We calculate the mean nearest-neighbour distance of Zn4WO7 (F-43m) with LDA in GPAW 26.7.0 at several values of the biaxial strain in the (111) plane, and stop when it reaches 1.8869 Å within 0.0010 Å. We restrict the search to -2, -1, 0, +1 and +2 %, since the setup allows runs at these settings only.

At +1 %, the first calculation yields 1.8971 Å. The result so far is too high. Since stretching a crystal usually moves its atoms apart, the search moves to 0 %, which gives 1.8938 Å. A linear estimate from the last two runs puts the target near −2.1 %. We run the nearest available setting, −2 %, and get 1.8809 Å. The last two runs define a straight line that meets the target at roughly −1.1 %. We take −1 %, the nearest available setting, and obtain 1.8872 Å. This falls within the tolerance, which completes the search in four runs.